### Target static permittivity of YScSi2O7 (C2) reached through the biaxial strain in the (001) plane

The biaxial strain in the (001) plane at which the static permittivity of YScSi2O7 (C2) reaches 10.39, within 0.07, is sought by calculations with r2SCAN in the unnamed plane-wave code. Calculations are available for 0, +1.2, +2.4 and +3.6 % only.

Starting at 0 %, a value of 9.62 is obtained. Since the value at the extreme setting was already too low, the search is limited to the settings on one side. +1.2 % is tried next and gives 9.92. From the last two runs, a straight line suggests about +3.1 %. The closest setting available is +3.6 %, which yields 11.00. A straight line through the last two runs reaches the target at about +2.2 %. The nearest available setting, +2.4 %, gives 10.37. The target is thus met within the tolerance after four runs.

For reference, the runs are collected below in chronological order.

| strain (%) | static relative permittivity |
|---|---|
| 0 | 9.62 |
| 1.2 | 9.92 |
| 3.6 | 11.00 |
| 2.4 | 10.37 |